Tuning the density of CO2 (rutile) by pressure

The question is at which pressure the density of CO2 (rutile) reaches 1.90 g/cm³, within 0.03 g/cm³. Calculations with HSE06+D3 in VASP answer it. Only the settings 0, 2, 4 and 8 GPa are available for runs.

The search starts at 0 GPa. The value there is 1.61 g/cm³. It is known that pressure raises the density. The value reached so far is too low. The next run therefore uses 4 GPa. Its result is 2.06 g/cm³. A linear estimate from the last two runs puts the target near 2.6 GPa. The run is made at 2 GPa, the closest setting. The result is 1.89 g/cm³. This is close enough to the target. No further runs are needed.